## The change in volume per atom we want: a search through point defects in crystals that contain arsenic

Among 12 point defects in crystals that contain arsenic, I look for one with a change in volume per atom of -0.551 %, within 0.100 %, calculating one candidate at a time with PBEsol in GPAW 26.7.0. Here is the distance to the site's neighbours for each candidate, as known from earlier calculations.

\begin{tabular}{lrrr}
\hline
candidate & crystal structure & defect & mean distance to neighbours (Å) \\
\hline
Ga3SbAs2 & Cm & 16.7\% Be & 2.327 \\
Ga5BAs6 & Pmm2 & Se-doped, cell of 24 atoms & 2.543 \\
TaNb3AsP3 & C2 & 16.7\% Se & 2.610 \\
AlGa3SbAs3 & Pm & Ge-doped, cell of 32 atoms & 2.540 \\
Ca3VAs2C & P-6m2 & Ta-doped, cell of 28 atoms & 2.134 \\
Li2Mg3As2Se & P4/mmm & Bi-doped, cell of 32 atoms & 2.804 \\
MgSiAs2 & I-42d & Ga-doped, cell of 32 atoms & 2.449 \\
AlGa2Sb2As & Imm2 & Si-doped, cell of 30 atoms & 2.542 \\
Al3InAs4 & Cm & 16.7\% Zn & 2.446 \\
GaAs & zinc blende & 25\% Si & 2.415 \\
TaNb3As2P2 & Cm & W-doped, cell of 24 atoms & 2.529 \\
Ga3AlAs4 & P3m1 & Bi-doped, cell of 32 atoms & 2.629 \\
\hline
\end{tabular}

Among point defects in crystals that contain arsenic, a larger distance to the site's neighbours mostly goes with a larger change in volume per atom, according to earlier results. That guides which candidate I try.

I start with Ge-doped AlGa3SbAs3, which gives 0.771 %. Since the result lies above the target, I pick GaAs with 25% Si, whose distance to the site's neighbours is smaller at 2.415 Å. It gives -0.576 %. This meets the target -0.551 % within the tolerance, and the search ends with this crystal.